The band gap of crystals of space group R-3 and the search for a target value

We searched 15 crystals of space group R-3 for one with a band gap of 2.0 eV, within 0.2 eV. Each candidate was calculated in turn with r2SCAN in VASP 6.6.1. The crystal structures had been relaxed beforehand with PBEsol.

Below, the candidates are listed with their known mean atomic mass.

| candidate | mean atomic mass (u) |
|---|---|
| LiMo6Se8 | 81 |
| Mo6PbS8 | 69 |
| ZnPtF6 | 47 |
| LiAsO3 | 26 |
| TiZnI6 | 109 |
| TiCoO3 | 31 |
| GaIn3O6 | 51 |
| Y2TeO6 | 45 |
| CuSnF6 | 37 |
| MgTiO3 | 24 |
| NiPtF6 | 46 |
| BaNi2P2O8 | 34 |
| CaZnC2O6 | 23 |
| Cu3BiS3 | 71 |
| CuSnO3 | 46 |

Earlier results for crystals of space group R-3 show that those with a higher mean atomic mass mostly have a smaller band gap. We used this to guide the choice. Y2TeO6 was calculated first. It gives 3.6 eV. The value is too high. The next candidate, Mo6PbS8, has a higher mean atomic mass of 69 u and gives 0.0 eV. The linear estimate for the mean atomic mass is 56 u. Among those left, GaIn3O6 is closest, at 51 u. Its value is 2.0 eV. This is the crystal that was sought.